We look for the thickness of a film with (11-20) faces at which TaB2 (P6/mmm) has a work function of 4.819 eV. A result within 0.001 eV of this counts as a match. All runs use PBEsol in VASP. We cannot choose any setting we like here. The only ones we can run are 4.6, 6.2, 7.7 and 9.3 Å.

The first run, at 9.3 Å, gives 4.816 eV. A value that is too low at an extreme setting narrows the search a good deal: only the settings on one side are left. Following this, we move on to 7.7 Å. The calculation gives 4.819 eV. We have reached 4.819 eV within the tolerance, and the search ends here.